Candidates: 11 crystals that contain tantalum. Target density of states near the Fermi level: 0.718 states/eV per atom, within 0.020 states/eV per atom. Method: PBEsol in FLEUR, one candidate at a time. The structures were relaxed beforehand with r2SCAN. Below, each candidate appears with its known mean atomic mass.

```
candidate   structure  mean atomic mass (u)
TiTa2C3         P-3m1                 74.30
Ta2SiGe          Cmmm                115.65
TaNb2N3            Cm                 68.13
TaO         rock salt                 98.47
TaWMoAs3         Amm2                114.25
HfTaVC3          Imm2                 74.40
TaPdSi          P-62m                105.15
Ta3Pt           Pm-3n                184.48
TiTa2NbSi4       Pmm2                 76.88
TaW             Fd-3m                182.39
Ta4MoC5          R-3m                 87.98
```

For crystals that contain tantalum, mean atomic mass and density of states near the Fermi level tend to rise together. Earlier results show a higher mean atomic mass mostly paired with a higher density of states near the Fermi level. This steers the choice.

TiTa2NbSi4 is calculated first. It gives 0.457 states/eV per atom.

The result falls short of the target. So the search moves to a higher mean atomic mass, picking TaWMoAs3 (114.25 u). The result is 0.515 states/eV per atom.

The result is too low. Next is Ta2SiGe, with a higher mean atomic mass (115.65 u). It gives 0.414 states/eV per atom.

The result for Ta2SiGe moved away from the target. This goes against the rule of thumb. The mean atomic mass alone does not decide the outcome. As the result falls short of the target, the next candidate should have a higher mean atomic mass. TaW, with 182.39 u, gives 0.719 states/eV per atom.

This is the crystal sought. The search ends after four runs.